Biaxial strain in the (100) plane and the volume per atom of NaVO2 (C2/m)

We seek the biaxial strain in the (100) plane at which NaVO2 (C2/m) has a volume per atom of 10.20 Å³, within 0.01 Å³. The answer comes from PBEsol calculations in VASP. The calculations can be done at 0, +0.8, +1.6 and +2.4 % only.

A first run at +0.8 % gives 10.10 Å³. The current result is too low. Because stretching a crystal usually gives it more volume, the search turned to +1.6 %, which gave 10.20 Å³. This matches the target within the tolerance, so the search ends after two runs.